Target: a minimum direct gap of 6.1 eV, within 0.1 eV, among 9 crystals that contain nitrogen. Each candidate is calculated in turn using HSE06@PBE in GPAW. The geometries used were relaxed with rev-vdW-DF2 in advance.

The table gives the known mean atomic mass for every candidate.

| candidate | structure | mean atomic mass (u) |
|---|---|---|
| BN | R3m | 12.41 |
| Al2NCl | Pmn2_1 | 25.86 |
| AgBiHN | R3m | 82.97 |
| SiH5CBrN2Cl2 | Pmm2 | 18.66 |
| AlB3P2N2 | Cm | 18.67 |
| B2PN | P-6m2 | 16.65 |
| B8AsN7 | Fmm2 | 16.22 |
| InB7N8 | Cmm2 | 18.91 |
| AlBN2 | Pm | 16.45 |

Earlier results suggest that, within crystals that contain nitrogen, the minimum direct gap is mostly smaller where the mean atomic mass is higher. This informs the next choice.

The first candidate is AgBiHN, with a minimum direct gap of 1.7 eV. That is too low. The next candidate has a lower mean atomic mass: InB7N8 (18.91 u), which gives 4.1 eV. As the value is below the target, BN is chosen next for its lower mean atomic mass of 12.41 u. It yields 6.1 eV. Close enough to 6.1 eV, so this crystal is the one looked for.